What we set out to find was the biaxial strain in the (001) plane that brought the density of GaIn3As4 (P-43m) to 5.16 g/cm³ within 0.01 g/cm³, using PBE calculations in CP2K. Only the settings -1.5, 0, +1.5 and +3 % are admissible for the calculations.

At 0 %, the starting point, the calculation gave 5.23 g/cm³. At this point the value was too high. We knew that stretching a crystal usually lowers its density, so we moved to +1.5 %, which gave 5.16 g/cm³. This result was close enough to the target of 5.16 g/cm³, and the search ended after two runs.